The band gap of Al2SbAs (R3m) depends on the biaxial strain in the (0001) plane. Target: 0.537 eV, tolerance 0.006 eV. Each run is a PBEsol calculation in Elk 10.4.9. Geometry relaxation was done with a different method, LDA, before these calculations. Results can be obtained only for -1.5, -0.75, 0, +0.75 and +1.5 %.

The first run is at 0 %. It gives 0.492 eV. The result falls short. A second setting is needed to see the slope. At -0.75 % we get 0.526 eV. The step was too small. Going further, to -1.5 %, gives 0.555 eV. The target 0.537 eV sits between the results for -1.5 % and -0.75 %. These settings are neighbours, and no setting lies between them. Neither result is within the tolerance. Best result: 0.526 eV, from -0.75 %. Estimated crossing point on a straight line: about -1.03 %.

For reference, each run is listed below in sequence.

| strain (%) | band gap (eV) |
|---|---|
| 0 | 0.492 |
| -0.75 | 0.526 |
| -1.5 | 0.555 |